Setting the mean nearest-neighbour distance of SnSiO4 (Cmmm) by biaxial strain in the (100) plane

At which biaxial strain in the (100) plane does the mean nearest-neighbour distance of SnSiO4 (Cmmm) reach 1.8411 Å, within 0.0010 Å? Calculations with MACE-MPA-0 in MACE are used to find out. For this, the options are -4.5, -3, -1.5 and 0 %, with nothing outside that list.

Run one is at 0 % and comes out at 1.8531 Å.

So far the result is too high, and stretching a crystal usually moves its atoms apart. That points to -3 %, and the run there gives 1.8405 Å.

That falls within tolerance, which finishes the search in two runs.

Interpolated between the runs, the precise target of 1.8411 Å corresponds to about -2.86 %.